**Crystals of space group P3_121: identification of a crystal with a specified maximum zone-centre phonon frequency without LO shift**

The search covers 9 crystals of space group P3_121, with the aim of finding a maximum zone-centre phonon frequency without LO shift of 1277.3 cm⁻¹ (tolerance 40.0 cm⁻¹). Candidates were calculated one after another with LDA in VASP.

For each candidate, the mean nearest-neighbour distance is available from earlier calculations and is given in the following table.

| candidate | mean nearest-neighbour distance (Å) |
|---|---|
| GaPO4 | 1.580 |
| SiO2 | 1.613 |
| TiO2 | 1.796 |
| Te | 2.913 |
| AlPO4 | 1.563 |
| BPO4 | 1.466 |
| SnO2 | 1.947 |
| Se | 2.451 |
| GeO2 | 1.765 |

The choice of candidates relied on earlier results for crystals of space group P3_121, in which the maximum zone-centre phonon frequency without LO shift is mostly lower where the mean nearest-neighbour distance is larger. Starting with GaPO4, the maximum zone-centre phonon frequency without LO shift comes out as 1166.4 cm⁻¹. This is below the target, so a crystal with a smaller mean nearest-neighbour distance was chosen next: BPO4, whose mean nearest-neighbour distance is 1.466 Å. It gives 1276.3 cm⁻¹. This crystal is the one sought, and the search ends after two runs.